For TiC (rock salt), the share of C replaced by N is varied until the heat capacity at 300 K is 17.76 J/(K·mol of atoms) within 0.08 J/(K·mol of atoms). All runs use PBEsol in Quantum ESPRESSO 7.5. The settings open to calculation are 0, 25, 50, 75 and 100 %, and no others.

The first run, at 75 %, gives 18.13 J/(K·mol of atoms). Too high. With one run the direction is unknown, so a second run is made at 100 %: 18.57 J/(K·mol of atoms). The last two runs, joined by a straight line, put the target at about 54 %. The run at 50 %, nearest available, gives 17.80 J/(K·mol of atoms). The result is within the tolerance, and the search stops.